Which of the 13 crystals of three elements has a band gap of 2.0 eV, to within 0.1 eV? Calculations with revPBE+D3(BJ) in SIESTA answer this, taking one candidate at a time.

For each candidate, the formation energy is available from earlier calculations. The values are these:

\begin{tabular}{lrr}
\hline
candidate & structure & formation energy (eV/atom) \\
\hline
AlInO3 & R3c & -2.269 \\
CaZn2As2 & P-3m1 & -0.618 \\
CdHg2Te3 & Imm2 & -0.122 \\
Rb2ICl & P4/mmm & -2.146 \\
Ga3AsP2 & P3m1 & -0.336 \\
Ag2HgI4 & I-4 & -0.511 \\
Zn3Se2S & I-4m2 & -0.603 \\
Al3AsP2 & P3m1 & -0.466 \\
Ga3SbP2 & P3m1 & -0.200 \\
Ga2SeS & P-3m1 & -0.680 \\
In3SbP2 & P3m1 & -0.033 \\
Al2SeS & P-3m1 & -0.786 \\
RbIO3 & R3m & -0.924 \\
\hline
\end{tabular}

Rule from earlier results, limited to crystals of three elements: a higher formation energy mostly goes with a smaller band gap. This rule guides the choice. The first run, on Al3AsP2, yields 1.3 eV. Since the value lies below the target, Al2SeS is chosen for its lower formation energy of -0.786 eV/atom. It yields 1.1 eV. The result for Al2SeS runs counter to the expected trend and moves away from the target, which shows that more than the formation energy is involved. Further candidates are calculated. Since the value lies below the target, RbIO3 is chosen for its lower formation energy of -0.924 eV/atom. It yields 2.0 eV. This crystal is the one sought, and the search ends after three runs.